Search of crystals of three elements by density

Goal: a density of 8.096 g/cm³, within 0.200 g/cm³. Candidates: 16 crystals of three elements. Method: PBE in VASP, one candidate per run. The table below gives the known mean atomic mass of each candidate.

| candidate | mean atomic mass (u) |
|---|---|
| Na2GaCl3 (I4/mmm) | 37 |
| Be4Pt2Os (P6/mmm) | 88 |
| Be3Se2O (P-4m2) | 33 |
| Be3TeSe2 (I4/mmm) | 52 |
| Al3InSb4 (Pmm2) | 85 |
| B2BiSb (P-4m2) | 88 |
| Lu2Sc3N (P6/mmm) | 83 |
| HfSi3O2 (P-1) | 49 |
| CrSiS (P-6m2) | 37 |
| SiGe5C6 (P3m1) | 39 |
| PrYSe3 (cubic perovskite) | 93 |
| ZrHfSe4 (P6/mmm) | 98 |
| Tb4WO (I4/mmm) | 139 |
| Li3AgB5 (P6/mmm) | 20 |
| Ge2SnTe3 (P3m1) | 108 |
| As2CO3 (P-4m2) | 35 |

The rule for crystals of three elements is simple. A higher mean atomic mass mostly comes with a higher density. So mean atomic mass guides the search. The calculation for CrSiS comes first. It gives a density of 4.179 g/cm³. Too low. Next is ZrHfSe4, whose mean atomic mass is higher (98 u). The result is 7.976 g/cm³. This meets the target. ZrHfSe4 has 7.976 g/cm³.